Among 10 films with (11-20) faces, we look for a surface energy of 1.1 J/m², within 0.1 J/m². Calculations with PBE in the unnamed code test the candidates one after another. The mean nearest-neighbour distance of every candidate is known from earlier calculations. Here they are.

| candidate | crystal structure | film | mean nearest-neighbour distance (Å) |
|---|---|---|---|
| TiMnSbAs(11-20) | P3m1 | 7.5 Å | 2.545 |
| Ti2AlC(11-20) | P6_3/mmc | 6.1 Å | 2.208 |
| InCuO2(11-20) | P6_3/mmc | 6.7 Å | 1.911 |
| MgHgTeSe(11-20) | R3m | 9.0 Å | 2.656 |
| Si3Sn2Pb3(11-20) | P3m1 | 6.6 Å | 2.692 |
| Ga2BiSb(11-20) | R3m | 9.0 Å | 2.709 |
| CuAuSn2(11-20) | P-6m2 | 6.5 Å | 2.628 |
| Hg5Te2S3(11-20) | R3m | 6.6 Å | 2.590 |
| LaI(11-20) | NiAs type | 8.0 Å | 3.255 |
| CuAuSnBi(11-20) | P3m1 | 8.9 Å | 2.698 |

A rule from earlier results applies to films with (11-20) faces. Those with a larger mean nearest-neighbour distance mostly have a lower surface energy. So the mean nearest-neighbour distance guides the choice.

The search begins with Si3Sn2Pb3(11-20). It gives 0.1 J/m².

The value is below the target. Next is Ti2AlC(11-20), with a smaller mean nearest-neighbour distance of 2.208 Å. It gives 2.4 J/m².

By a straight line through the last two points, the target needs a mean nearest-neighbour distance near 2.482 Å. TiMnSbAs(11-20) is closest, at 2.545 Å, and gives 1.0 J/m².

Close enough. This is the crystal with a result near 1.1 J/m², and no more candidates are needed.